At which biaxial strain in the (001) plane does the density of NiGe (Pnma) reach 8.027 g/cm³, to within 0.008 g/cm³? Calculations with PET-MAD-S 1.6 in UPET answer the question. The available runs cover 0, +1, +2 and +3 % and nothing in between.

At 0 %, the first calculation yields 8.195 g/cm³. So far the result is too high, and stretching a crystal usually lowers its density. That points the search toward +2 %, where the value becomes 8.084 g/cm³. Treating the change between the last two runs as linear, we expect the target near +3.0 %. The run at +3 %, the nearest available, gives 8.029 g/cm³. This result falls inside the tolerance, and the search stops here.